Screening crystals of four elements for a chosen volume per atom

Which of these 15 crystals of four elements has a volume per atom of 20.46 Å³, within 0.80 Å³? To answer that, the candidates were calculated one at a time with PBE in CP2K. The mean atomic mass of every candidate was known beforehand. Here it is:

| candidate | mean atomic mass (u) |
|---|---|
| MgHgPbSe3 (P-6) | 111.50 |
| ZnIn2PbO6 (P-6m2) | 59.82 |
| CaZrPd2Sn2 (R3m) | 96.93 |
| ZrHf2TiS8 (I-42m) | 62.71 |
| HgPb2Te2Se (P-3m1) | 158.19 |
| Ta4Ru2C3N3 (P-62m) | 83.67 |
| ZrSi3Ge2C2 (Cm) | 43.10 |
| Hf2MoCN2 (P3m1) | 82.16 |
| Li2AlGaTe4 (I-4) | 77.62 |
| SiGe2PbTe5 (Cm) | 113.17 |
| LuYV2O8 (I-4) | 41.15 |
| AlGa2In3As6 (P1) | 80.03 |
| Zr2TiNbSi4 (Pm) | 54.45 |
| HfTiV2Si4 (Pm) | 55.07 |
| Sr2TaAlO6 (P4/mmm) | 47.92 |

A helpful pattern from earlier work on crystals of four elements is that those with a higher mean atomic mass mostly have a larger volume per atom. We can use that to decide which candidate to try. Starting with ZrSi3Ge2C2, the calculated volume per atom is 15.16 Å³. Since the value falls short, the next candidate is ZrHf2TiS8, whose mean atomic mass of 62.71 u is higher. The result is 20.44 Å³. That is close enough to 20.46 Å³, so the search stops with this crystal.